Calculations with MACE-MPA-0, performed in MACE 0.3.16, are used to determine the share of Zr replaced by Hf at which Zr3TiO8 (I-42m) attains a lattice parameter c of 10.553 Å, within 0.010 Å. The setting can take only the values 0, 33.3, 66.7 and 100 %, and no others are available for calculation.

A first calculation at 33.3 % gives a value of 10.572 Å. The result exceeds the target, but one run does not indicate the direction of change. A second run at 66.7 % gives 10.521 Å. The target value, 10.553 Å, falls between the results for 33.3 % and 66.7 %, which are neighbouring settings. Neither result lies within the tolerance, and the search therefore found no suitable setting. The setting 33.3 % comes closest, with 10.572 Å, and a linear estimate places the target near 46 %.